Among 10 films with (111) faces that contain iron, one is to be found whose surface energy equals 2.77 J/m² within a tolerance of 0.03 J/m². The candidates are calculated one after another, with PET-OMat-S in UPET 0.3.1.

The following values of the mean nearest-neighbour distance are available from earlier calculations.

<table>
<tr><th>candidate</th><th>crystal structure</th><th>film</th><th>mean nearest-neighbour distance (Å)</th></tr>
<tr><td>FePd3(111)</td><td>Cu3Au type</td><td>9.0 Å</td><td>2.65</td></tr>
<tr><td>Fe3Pd(111)</td><td>Cu3Au type</td><td>4.3 Å</td><td>2.51</td></tr>
<tr><td>Fe(111)</td><td>bcc</td><td>11.3 Å</td><td>2.40</td></tr>
<tr><td>FeCo3(111)</td><td>Cu3Au type</td><td>8.0 Å</td><td>2.46</td></tr>
<tr><td>Fe3Ni(111)</td><td>Cu3Au type</td><td>4.0 Å</td><td>2.45</td></tr>
<tr><td>GaFe3(111)</td><td>Cu3Au type</td><td>8.3 Å</td><td>2.53</td></tr>
<tr><td>Fe3Ge(111)</td><td>Cu3Au type</td><td>8.3 Å</td><td>2.52</td></tr>
<tr><td>FeNi3(111)</td><td>Cu3Au type</td><td>8.2 Å</td><td>2.45</td></tr>
<tr><td>FePt3(111)</td><td>Cu3Au type</td><td>4.5 Å</td><td>2.64</td></tr>
<tr><td>Fe3Pt(111)</td><td>Cu3Au type</td><td>4.2 Å</td><td>2.54</td></tr>
</table>

For films with (111) faces that contain iron, earlier results indicate that the surface energy is mostly lower where the mean nearest-neighbour distance is larger. This trend is used in choosing the next candidate. The first candidate chosen is FeCo3(111). Its surface energy is calculated as 2.15 J/m². The value lies below the target. A candidate with a smaller mean nearest-neighbour distance is therefore needed, and Fe(111), with 2.40 Å, is calculated, giving 2.77 J/m². Since the target of 2.77 J/m² is met within the tolerance, this crystal is taken as the answer.